The density of W4Si7Ge (Amm2) is to be brought to 10.275 g/cm³, within 0.020 g/cm³, by choosing the pressure. The calculations use VASP with r2SCAN. Calculations can be done at 0, 2, 4 and 8 GPa and at no other setting.

At 8 GPa, the first run gives 10.538 g/cm³. It is known that pressure raises the density. With the current value too high, the search continues at 4 GPa, which yields 10.373 g/cm³. A linear estimate from the last two runs puts the target at about 1.6 GPa. The nearest available setting, 2 GPa, gives 10.287 g/cm³. The result lies close enough to 10.275 g/cm³, so the search stops after three runs.